Task: find which of 10 crystals that contain zirconium has a band gap of 5.2 eV, within 0.2 eV. Band gap calculated one candidate at a time with r2SCAN in GPAW. Relaxation was done separately, with PBE.

Listed below: candidates and mean atomic mass (known beforehand).

```
candidate,structure,mean atomic mass (u)
LaZrGa2Pb2,Amm2,131
Ba2ZrSnO6,Fm-3m,58
ZrAg2,I4/mmm,102
BaZrO3,cubic perovskite,55
Cs2BaZrS4,P-3m1,78
Zr2SnPbO6,P4/mmm,60
BaZrSi3O9,P-6c2,33
BaSrZrTiO6,F-43m,46
Ba2Zr2N3F3,P-4m2,56
ZrAs,P6_3/mmc,83
```

Guide for the search: in earlier results for crystals that contain zirconium, band gap mostly falls as mean atomic mass rises, a higher mean atomic mass going with a smaller band gap.

Start with Zr2SnPbO6: 2.4 eV. Below target, so lower mean atomic mass next: BaZrSi3O9, mean atomic mass 33 u, gives 5.3 eV. This crystal fits. No further candidates checked.